Calculations with AM05, run in SIESTA, are made one candidate at a time to find which of 11 crystals of space group Pm reaches a volume per atom of 12.395 Å³, within 0.500 Å³.

Each candidate is listed here with its mean atomic mass, which needs no new calculation.

```
candidate     mean atomic mass (u)
AlGa7Sb4As4                  81.36
Al5Ga3Sb4As4                 70.68
CsRbP2H4O8                   25.77
VSbO5                        36.10
Al2Ni4BiSb                   77.43
CoNi3Si2Ge2                  54.56
ZrTiW2Si4                    77.39
Cs3TlPb4Br12                119.54
NiPt3Si4                     94.53
Rb2Se2SN2O3                  43.69
CoPt3SiGe3                  111.27
```

Earlier results indicate that, for crystals of space group Pm, the volume per atom is mostly larger where the mean atomic mass is higher. The choice of candidates follows this pattern.

1. First in line is NiPt3Si4, with a calculated value of 14.109 Å³.
2. This is too high, so a crystal with a lower mean atomic mass is tried next: AlGa7Sb4As4, whose mean atomic mass is 81.36 u. It gives 26.236 Å³.
3. Contrary to the rule of thumb, AlGa7Sb4As4 took the value further from the target. The mean atomic mass is clearly not all that counts, and the search continues. To bring the value down, the search moves to a lower mean atomic mass. With 36.10 u, VSbO5 is chosen, and it gives 12.698 Å³.

That matches the target of 12.395 Å³, so this is the crystal that was sought.